### Tuning the mean nearest-neighbour distance of Ge2SiN4 (P2_1/m) by means of the biaxial strain in the (001) plane

This workflow searches for the biaxial strain in the (001) plane that brings the mean nearest-neighbour distance of Ge2SiN4 (P2_1/m) to 1.751 Å (tolerance 0.001 Å). Each run is an LDA calculation in CP2K. Only the settings -1.5, -0.75, 0, +0.75 and +1.5 % are available for runs in this workflow.

Starting at 0 % gives a value of 1.760 Å.
Because stretching a crystal usually moves its atoms apart and the current value is too high, the workflow selects -0.75 % as the next setting. It returns 1.755 Å.
A straight line through the last two runs reaches the target at about -1.35 %. The nearest available setting is -1.5 %, which gives 1.751 Å.
As this falls within the tolerance, the search is complete after three runs.